The task is to find the strain along [100] under uniaxial stress at which Si5SnC4 (Cm) has a mean nearest-neighbour distance of 1.8884 Å, allowing a deviation of 0.0007 Å. To do so, we perform calculations with PBEsol in VASP. The calculations can be carried out only at the following settings: -2, -1, 0, +1 and +2 %.

Our starting point is 0 %, which gives 1.8865 Å.

The current value is too low. From physics we expect the following: stretching a crystal usually moves its atoms apart. Following this, we continue with +2 % and obtain 1.8928 Å.

The last two runs define a straight line, which crosses the target at approximately +0.6 %. At the nearest available setting, +1 %, we obtain 1.8900 Å.

The results for 0 % and +1 % bracket the target of 1.8884 Å, and there is no setting between them. Neither result lies within the tolerance. The best we can report is +1 %, which gives 1.8900 Å, together with a linear estimate of about +0.5 % for the setting that would meet the target.